**Search over shear strain between [1-100] and [11-20] for a chosen mean nearest-neighbour distance of Ca2NCl (R-3m)**

Search over shear strain between [1-100] and [11-20] for Ca2NCl (R-3m): the mean nearest-neighbour distance should come to 2.5595 Å within 0.0020 Å. Calculations: TPSS, VASP 6.6.1. Runs are limited to 0, +1.5, +3 and +4.5 %.

Run 1 at 0 % yields 2.5772 Å. First run at an extreme setting: the value is too high. All remaining settings lie on one side of it. Next is +3 %, with a result of 2.5528 Å. From a linear estimate, the target lies at about +2.2 %. Running the nearest setting, +1.5 %: 2.5649 Å. No setting meets the tolerance. The target of 2.5595 Å lies between the results for +1.5 % and +3 %, two neighbouring settings, but neither is close enough. The closer one is +1.5 %, at 2.5649 Å. A straight line between the two results reaches 2.5595 Å at about +2.2 %.

The full set of runs follows, in order of execution.

```
strain (%)  mean nearest-neighbour distance (Å)
0                                        2.5772
3                                        2.5528
1.5                                      2.5649
```